Selection of a crystal by density among crystals that contain antimony

To identify a crystal with a density of 3.26 g/cm³ (tolerance 0.07 g/cm³) among 10 crystals that contain antimony, candidates were calculated sequentially with PET-MAD-S 1.6 in UPET.

For all candidates the mean atomic mass is available in advance:

| candidate | mean atomic mass (u) |
|---|---|
| AlSb (P6_3/mmc) | 74.4 |
| Al4GaSb5 (I-4) | 78.6 |
| GaIn2BiSb2 (Cm) | 125.3 |
| Ga4In2Sb4AsP (P3m1) | 91.8 |
| AlSbP2 (R3m) | 52.7 |
| Ga2SbP (R3m) | 73.0 |
| AuB3Sb3 (Pm) | 85.0 |
| Ga6SbPS4 (C2/m) | 58.3 |
| Ga5Sb2As3 (Cm) | 81.7 |
| AlIn4Sb5 (R3m) | 109.5 |

In earlier results for crystals that contain antimony, mean atomic mass and density mostly increase together. Candidates are chosen accordingly. Starting with AlSb, the result is 4.41 g/cm³. Since the value is above the target, AlSbP2 is chosen next for its lower mean atomic mass of 52.7 u. It yields 3.28 g/cm³. This is the required crystal. The search is complete after two runs.